For MgO (rock salt), we search for the pressure that brings the density to 3.670 g/cm³ within 0.005 g/cm³. Each run is a PET-MAD-S 1.6 calculation in UPET. The choice is limited to 0, 1.5, 3 and 4.5 GPa. Runs at other settings are not possible.

We start at 0 GPa and obtain 3.606 g/cm³.

The result so far is too low, and pressure raises the density. On that basis the search continues with 1.5 GPa, which returns 3.639 g/cm³.

From the last two runs, a linear estimate gives about 2.9 GPa. At 3 GPa, the nearest available setting, the result is 3.671 g/cm³.

The result lies within the tolerance, which completes the search after three runs.